## Biaxial strain in the (001) plane needed for a given density of states near the Fermi level in VPtSiGe (Pm)

At what biaxial strain in the (001) plane is the density of states near the Fermi level of VPtSiGe (Pm) equal to 0.66 states/eV per atom, within 0.01 states/eV per atom? rev-vdW-DF2 calculations in CP2K give the answer. The search is limited to -3, -1.5, 0, +1.5 and +3 %, as runs at other settings are not possible.

The first run, at -3 %, gives 0.61 states/eV per atom. Starting at the extreme setting left a value that is too low. Every remaining setting lies on one side. The next run uses 0 % and gives 0.63 states/eV per atom. A linear estimate from the last two runs puts the target near +4.5 %. The closest setting, +3 %, gives 0.70 states/eV per atom. By a straight line through the last two points, the target lies at about +1.3 %. +1.5 % is the nearest setting and gives 0.66 states/eV per atom. That result is close enough to 0.66 states/eV per atom. The search stops after four runs.

Below are the runs in sequence, as described above.

| strain (%) | DOS within 0.2 eV of the Fermi level (states/eV per atom) |
|---|---|
| -3 | 0.61 |
| 0 | 0.63 |
| 3 | 0.70 |
| 1.5 | 0.66 |